### Finding the biaxial strain in the (001) plane that gives HfTi3O8 (Immm) the wanted band gap

The goal is a band gap of 1.917 eV for HfTi3O8 (Immm), within 0.006 eV. We vary the biaxial strain in the (001) plane and calculate each setting with AM05 in SIESTA. The workflow accepts only 0, +0.75, +1.5 and +2.25 % as settings, so the answer has to come from this list.

Our first run uses +2.25 % and returns 1.837 eV. Our first run sits at an extreme setting, and its value comes out too low. Only settings on one side remain, so we try +1.5 % next, which gives 1.878 eV. A straight line through the last two runs reaches the target at about +0.79 %. The nearest available setting is +0.75 %, which gives 1.917 eV. That is close enough to the target of 1.917 eV, and the search ends.